The question addressed here is at which strain along [100] under uniaxial stress the volume per atom of CrCuTe2 (P-4m2) comes to 25.769 Å³ within 0.008 Å³. Calculations with LDA in CP2K 2026.2 provide the answer. Runs can be carried out at -1, 0, +1 and +2 %, and at no other setting.

At +1 %, the initial run gives 25.747 Å³. The value obtained so far is too low. Since stretching a crystal usually gives it more volume, the next run uses +2 %, which gives 25.786 Å³. No setting in the available range achieves the target of 25.769 Å³ within the tolerance. The results for +1 % and +2 %, which are neighbours, lie on either side of it. The nearer of the two is +2 %, at 25.786 Å³, and a straight line through both results crosses the target at approximately +1.6 %.